Among 15 crystals that contain tantalum, we look for a minimum direct gap of 3.19 eV, within 0.10 eV. Calculations with PBEsol in Quantum ESPRESSO handle one candidate at a time. Earlier calculations already give the formation energy of each candidate. The table below lists them.

```json
[
  {"candidate": "Ba2YTaO6", "structure": "P4/mmm", "formation energy (eV/atom)": -3.2163},
  {"candidate": "TaTlPt", "structure": "half-Heusler", "formation energy (eV/atom)": -0.0611},
  {"candidate": "Li2TaNbO6", "structure": "Amm2", "formation energy (eV/atom)": -2.5484},
  {"candidate": "Li2TaNbO6", "structure": "R-3", "formation energy (eV/atom)": -2.6964},
  {"candidate": "YTaO4", "structure": "I4_1/amd", "formation energy (eV/atom)": -3.2060},
  {"candidate": "TaVS5", "structure": "P2_1/m", "formation energy (eV/atom)": -0.5929},
  {"candidate": "Ta2Se5", "structure": "Pmmn", "formation energy (eV/atom)": -0.3715},
  {"candidate": "LaYTa2O8", "structure": "C2", "formation energy (eV/atom)": -3.3189},
  {"candidate": "Ca2TaGaN4", "structure": "P4mm", "formation energy (eV/atom)": -0.9809},
  {"candidate": "TaSn2BiO6", "structure": "R-3", "formation energy (eV/atom)": -1.7603},
  {"candidate": "KTaS3", "structure": "R3m", "formation energy (eV/atom)": -1.0398},
  {"candidate": "NaTaSe3", "structure": "R3c", "formation energy (eV/atom)": -0.6988},
  {"candidate": "Cs2TaNbO6", "structure": "Pmm2", "formation energy (eV/atom)": -2.5856},
  {"candidate": "YTaO4", "structure": "I-4m2", "formation energy (eV/atom)": -3.2698},
  {"candidate": "TaRuCN", "structure": "R3m", "formation energy (eV/atom)": -0.3952}
]
```

Earlier results for crystals that contain tantalum show a pattern. Those with a higher formation energy mostly have a smaller minimum direct gap. That helps steer the search.

The first calculation is for Ba2YTaO6. It yields 2.51 eV.

This is below the target. A candidate with a lower formation energy should help, and LaYTa2O8 has one, at -3.3189 eV/atom. Its result is 4.07 eV.

This is above the target. A candidate with a higher formation energy should help, and YTaO4 (I-4m2) has one, at -3.2698 eV/atom. Its result is 3.08 eV.

Here the search comes to an end. The results and the guiding rule suggest that the formation energy of the wanted crystal lies between -3.3189 eV/atom and -3.2698 eV/atom. Every untried candidate lies outside that range. The best result, 3.08 eV, belonged to YTaO4 (I-4m2). That closes the search after three runs.